**Searching among crystals that contain tin for a given elastic constant C44**

Among 8 crystals that contain tin, the search is for a crystal with an elastic constant C44 of 49.04 GPa, within 2.00 GPa, and the candidates are taken one by one and calculated with PET-OMat-S+D3(BJ) using UPET.

Earlier calculations have already provided the formation energy for every candidate, and these values are collected below.

\begin{tabular}{lr}
\hline
candidate & formation energy (eV/atom) \\
\hline
TiSn3SeS7 (P3m1) & -0.71 \\
ZnSnS3 (P3m1) & -0.55 \\
HfGeSn3Se5S5 (P3m1) & -0.60 \\
Cs2SnPbCl6 (P4/m) & -1.77 \\
Ge3Sn3N8 (R3) & 0.05 \\
Hf2AgIrSn2 (R3m) & -0.46 \\
SnPbBr6 (R3) & -1.04 \\
TiSn2S6 (P-3m1) & -0.80 \\
\hline
\end{tabular}

For crystals that contain tin, earlier results indicate that a higher formation energy mostly comes with a higher elastic constant C44. This relation is used to direct the search. The search opens with TiSn2S6, for which the elastic constant C44 comes to 5.98 GPa. This falls short of the target, and the search therefore turns to a crystal with a higher formation energy, namely Ge3Sn3N8 (0.05 eV/atom). Its result is 49.05 GPa. This crystal is therefore the one that was sought, and the search ends here.